Among 13 crystals that contain phosphorus, we looked for one with a maximum zone-centre phonon frequency without LO shift of 470.3 cm⁻¹, within 10.0 cm⁻¹. The maximum zone-centre phonon frequency without LO shift was calculated with PBEsol in the unnamed plane-wave code, candidate by candidate.

We started from earlier results. The table gives the bulk modulus for each candidate.

\begin{tabular}{lrr}
\hline
candidate & structure & bulk modulus (GPa) \\
\hline
AlInAsP & Pmm2 & 69.9 \\
HfTiPC & P4/mmm & 180.2 \\
InBAsP & Pmm2 & 89.6 \\
Al3CuP2S2 & P-4m2 & 88.6 \\
AlGa4InP6 & R3 & 81.2 \\
Ba3BPO3 & P6\_3/mmc & 49.3 \\
Ga3SbAsP & Imm2 & 66.5 \\
Ga6PN5 & P3m1 & 156.4 \\
Al3As2P & P3m1 & 76.8 \\
SrCdSn2P4 & I-4 & 46.5 \\
Al2Ga4P3N3 & P3m1 & 116.5 \\
AlTlAsP & Pmm2 & 63.4 \\
In3As2P & Pmm2 & 58.8 \\
\hline
\end{tabular}

Earlier results for crystals that contain phosphorus showed a pattern. Those with a higher bulk modulus mostly had a higher maximum zone-centre phonon frequency without LO shift. This guided the choice. A first calculation on Ga3SbAsP gave a maximum zone-centre phonon frequency without LO shift of 331.6 cm⁻¹. The result was below the target. We chose InBAsP, whose bulk modulus was higher at 89.6 GPa. It gave 600.4 cm⁻¹. A straight line through the last two results put the target at a bulk modulus of about 78.4 GPa. Of the crystals left, Al3As2P came nearest, with 76.8 GPa. It gave 426.1 cm⁻¹. A linear estimate placed the target at a bulk modulus of about 80.0 GPa. Among the remaining crystals, AlGa4InP6 was closest at 81.2 GPa. It came out at 436.2 cm⁻¹. The value fell short, so we moved to a higher bulk modulus. Al3CuP2S2, at 88.6 GPa, gave 476.6 cm⁻¹. This was the one. It met the target of 470.3 cm⁻¹, and the search ended after five runs.